We have 11 crystals of two elements and want one with a minimum direct gap of 2.71 eV, give or take 0.20 eV. Each candidate gets its own PBE calculation in Elk. We take the structures as relaxed with LDA and do not relax them again. The mean atomic mass of every candidate is already known, as the table below lists.

| candidate | structure | mean atomic mass (u) |
|---|---|---|
| SrO | P6_3/mmc | 52 |
| SiGe | zinc blende | 50 |
| SiSn | R-3m | 73 |
| HfO2 | I4_1/amd | 70 |
| PbTe | rock salt | 167 |
| MgTe | zinc blende | 76 |
| AlP | zinc blende | 29 |
| HgH2 | rutile | 68 |
| SiC | R-3m | 20 |
| MgF2 | Pa-3 | 21 |
| HfC | zinc blende | 95 |

Earlier data on crystals of two elements suggest that the mean atomic mass and the minimum direct gap move apart: a higher mean atomic mass mostly comes with a smaller minimum direct gap. The choice of candidates follows this.

First up is HfO2, yielding 4.78 eV. Since the value lies above the target, we choose HfC for its higher mean atomic mass, 95 u. Its result is 0.24 eV. Drawing a straight line through the latest two points, we expect the target at a mean atomic mass of about 81 u. MgTe, with 76 u, is the nearest choice and returns 2.58 eV. This crystal fits the target, and the search finishes after three runs.